Calculations with Quantum ESPRESSO at the LDA level were carried out candidate by candidate to find which of 12 crystals of space group I-4 has a band gap of 0.917 eV within 0.200 eV. Structural relaxation preceded these calculations and was done with PBEsol.

The mean atomic mass of each candidate, which was already known, is listed in the following table.

```
candidate   mean atomic mass (u)
ZnAu2SiS4                   77.0
LiSiBO4                     15.7
Ag2SnPbTe4                 131.5
Cu2SnPbTe4                 120.4
LiSiBS4                     24.9
LiSiBSe4                    51.7
ZnAg2SiS4                   54.7
ScAl2GaN4                   28.1
AlGaIn2N4                   47.8
AlAsO4                      27.7
GaInCu2S4                   55.0
GaTlCu2S4                   66.2
```

Among crystals of space group I-4, a higher mean atomic mass has mostly gone with a smaller band gap in earlier results, and the choice of candidates is guided by this.

1. The first candidate is Ag2SnPbTe4, with a calculated band gap of 0.000 eV.
2. With the result below the target, we turned to Cu2SnPbTe4, whose mean atomic mass of 120.4 u is lower, and found 0.000 eV.
3. As the result is too low, ZnAu2SiS4 was taken next because of its lower mean atomic mass, 77.0 u, and it gives 0.521 eV.
4. On a linear estimate, the target should be met at a mean atomic mass near 44.0 u. AlGaIn2N4, with a mean atomic mass of 47.8 u, is the nearest of the remaining crystals and gives 0.958 eV.

With this result, the search has found the crystal it was looking for, after four runs.